We want to find the biaxial strain in the (110) plane at which BN (zinc blende) has a band gap of 5.98 eV, give or take 0.02 eV. The runs use G0W0@PBE in VASP 6.6.1. The geometries going into these calculations come from a prior relaxation with PBEsol. You can choose from 0, +1, +2 and +3 %. Other settings cannot be run.

We start at 0 % and get 6.05 eV. With the first run at the end of the range already too high, every remaining candidate lies on one side. The workflow picks +1 % and obtains 5.93 eV. The closest result is 5.93 eV, from +1 %, but it is still outside the tolerance. The target 5.98 eV lies between the results for the neighbouring settings 0 % and +1 %, and a linear estimate places it at about +0.6 %.